I want the biaxial strain in the (001) plane that brings the density of Al4NiRhIr2 (P4mm) to 10.038 g/cm³, within 0.009 g/cm³, and I find it through PBE calculations in VASP 6.6.1. Runs are possible at 0, +0.75, +1.5 and +2.25 %, and at no settings outside this list.

Starting at +0.75 %, I get 10.180 g/cm³.

So far the result has been too high. Stretching a crystal usually lowers its density, which is why I chose +2.25 % for the next run. The result was 10.039 g/cm³.

This result is close enough to the target of 10.038 g/cm³, and I end the search after two runs.